Sought: a crystal among 9 crystals that contain boron with a mean nearest-neighbour distance of 2.3663 Å, to within 0.0300 Å. Calculations use LDA in CP2K, one candidate after another. Known for all candidates is the mean atomic mass, listed here:

| candidate | structure | mean atomic mass (u) |
|---|---|---|
| BC2N | Pmm2 | 12.21 |
| B4PN3 | P-43m | 14.53 |
| InBSb2 | R3m | 92.29 |
| ScBSb2 | P3m1 | 74.82 |
| InBP2 | P3m1 | 46.89 |
| AlB3As4 | P-43m | 44.89 |
| AlB2N3 | C2/m | 15.10 |
| Ni6BAs2 | P-62m | 56.98 |
| AlGaB2N4 | P3m1 | 21.79 |

Within crystals that contain boron, mean atomic mass and mean nearest-neighbour distance mostly rise together in earlier results, with a higher mean atomic mass giving a larger mean nearest-neighbour distance. This guides which candidate comes next. AlB2N3 comes first. Its mean nearest-neighbour distance is 1.4866 Å. The value falls short, so the next candidate has a higher mean atomic mass: InBSb2 (92.29 u), giving 2.4058 Å. That is too high, so a crystal with a lower mean atomic mass comes next: Ni6BAs2, with 56.98 u. It gives 2.1947 Å. Too low, so the search moves to a higher mean atomic mass. ScBSb2, at 74.82 u, gives 2.3819 Å. Its result matches the target of 2.3663 Å within the tolerance, and the search stops after four runs.